Aim: among 13 crystals that contain tantalum, find one with a transverse speed of sound of 1.67 km/s, within 0.06 km/s. Candidates are calculated one by one with SevenNet-0 in SevenNet. Volume per atom of each candidate, from earlier calculations:

```
candidate    structure  volume per atom (Å³)
Ta3NbAl12        Im-3m                  16.0
Ta2NbN3            P-6                  11.6
Hf2TaNi2Si3         Cm                  14.8
Ta3W2N5          P-6m2                  10.7
ZrTaMo            Cmmm                  18.7
Ta6CN2           P-31m                  13.7
LuScTa2O8           P2                  12.3
TaMnMoP3            R3                  13.8
TaVBi2O8          P2/c                  15.5
Ti2Ta2NbVC6       Amm2                  10.6
TaNbO4            Pmmm                  12.1
Hf2Ti3TaN6          Cm                  10.6
TaVC              P3m1                  12.9
```

Earlier results for crystals that contain tantalum show that a larger volume per atom mostly goes with a lower transverse speed of sound. This guides the choice of the next candidate.

Starting with LuScTa2O8, the transverse speed of sound comes out as 2.76 km/s. A larger volume per atom should lower the result. Candidate Ta3NbAl12 (16.0 Å³) gives 1.66 km/s. That matches the target within tolerance. The search ends with this crystal.